Using r2SCAN in the unnamed code, we searched for the biaxial strain in the (0001) plane giving a volume per atom of 13.74 Å³ for PtRu5 (P-6m2), to within 0.03 Å³. The available runs covered -0.75, 0, +0.75 and +1.5 % and no other settings.

A first run at 0 % gave 13.82 Å³. Because stretching a crystal usually gives it more volume, and the value so far was too high, we moved to -0.75 %. It gave 13.68 Å³. The target of 13.74 Å³ fell between the results of two adjacent settings, -0.75 % and 0 %. Neither was within the tolerance, so the search found no setting. The closest result, 13.68 Å³, came from -0.75 %. A linear estimate placed the target near -0.43 %.